A value of the biaxial strain in the (001) plane is sought for which AlCuTe2 (I-42d) has a band gap of 1.430 eV, within 0.006 eV. The band gap is calculated with BLYP using SIESTA. Structural relaxation was carried out in advance with HSE06. Calculations are available only at the settings -3, -1.5, 0, +1.5 and +3 %.

The search is begun at 0 %, where 1.319 eV is found. This is too low. Since one run does not show which direction to take, a second run is made at +1.5 %, giving 1.232 eV. The last two runs, joined by a straight line, put the target at roughly -1.9 %. The run is made at -1.5 %, the nearest available setting, and gives 1.416 eV. Since the target was approached but not reached, the search is continued to -3 %, where 1.430 eV is obtained. The result agrees with the target, 1.430 eV, to within the tolerance. The search is therefore stopped.